Here I looked for the biaxial strain in the (001) plane that gives NaPN2 (I-42d) a maximum zone-centre phonon frequency without LO shift of 1099.9 cm⁻¹, allowing a deviation of 1.0 cm⁻¹. All runs used PBEsol in VASP 6.6.1. One thing to be aware of is that the setting cannot be varied freely. Runs are possible at -2.4, -1.6, -0.8 and 0 % and at no other values.

A first run at -0.8 % gives 1092.5 cm⁻¹. The value is too low, but a single run cannot show which way the setting should change. A second run at -2.4 % gives 1106.7 cm⁻¹. From the last two runs, a linear estimate gives about -1.63 %. Taking the nearest available setting, -1.6 %, the result is 1099.8 cm⁻¹. That is within the tolerance, so the search stops here.

For reference, here is every run in the order it was done.

```
strain (%)  max. phonon at Γ, no LO shift (cm⁻¹)
-0.8                                      1092.5
-2.4                                      1106.7
-1.6                                      1099.8
```